I wanted one of 9 films with (010) faces that contain boron with a density of states near the Fermi level of 0.6 states/eV per atom, within 0.1 states/eV per atom. The candidates were calculated one by one with PBE in VASP. From earlier calculations we already know the mean nearest-neighbour distance of every candidate:

```
candidate         crystal structure                     film  mean nearest-neighbour distance (Å)
Li3Si2B3C13(010)                  –  12 Å, Si at the surface                               1.5961
CoNiB(010)                     Ima2                    5.0 Å                               1.9774
FeCoB(010)                     Pbcm                    7.5 Å                               2.0378
FeNiB2(010)                    Amm2                    7.3 Å                               1.9339
FeCoB2(010)                    Amm2                    4.3 Å                               1.9300
B2AsN(010)                     C2/m                    3.9 Å                               1.5477
LiBC5(010)                     Amm2                    3.8 Å                               1.4566
CoNiB2(010)                  Pmc2_1                   11.7 Å                               1.9167
Li3Ge2B3C13(010)                  –  12 Å, Ge at the surface                               1.6067
```

Looking at earlier results for films with (010) faces that contain boron, those with a larger mean nearest-neighbour distance tend to have a higher density of states near the Fermi level. I used that to pick candidates.

1. The first calculation is for LiBC5(010). It gives 0.2 states/eV per atom.
2. Too low means going to a larger mean nearest-neighbour distance. For Li3Ge2B3C13(010) (mean nearest-neighbour distance 1.6067 Å) the result is 0.1 states/eV per atom.
3. Li3Ge2B3C13(010) went in the opposite direction to what the mean nearest-neighbour distance suggested, so the mean nearest-neighbour distance is only a rough guide. Since the result is below the target, I picked a crystal with a larger mean nearest-neighbour distance, CoNiB2(010) with 1.9167 Å, and got 0.5 states/eV per atom.

It's within the tolerance, so this is the one. Total: three runs.